The aim here is to find the share of O replaced by N at which MgZn7O8 (Amm2) attains a lattice parameter a of 3.1708 Å, to within 0.0030 Å. The answer comes from calculations with PBEsol, run in the unnamed code. Calculations are available only at the following settings: 0, 4.17, 6.25 and 12.5 %.

An initial run is made at 6.25 %, and it gives 3.2085 Å.
The result is too high. To learn which way the value moves, a second calculation is made at 0 %, which returns 3.2235 Å.
The change was in the wrong direction, and the next calculation is placed on the other side, at 12.5 %. The result is 3.1715 Å.
This satisfies the requirement. The setting 12.5 % gives 3.1715 Å, close enough to 3.1708 Å, after three runs.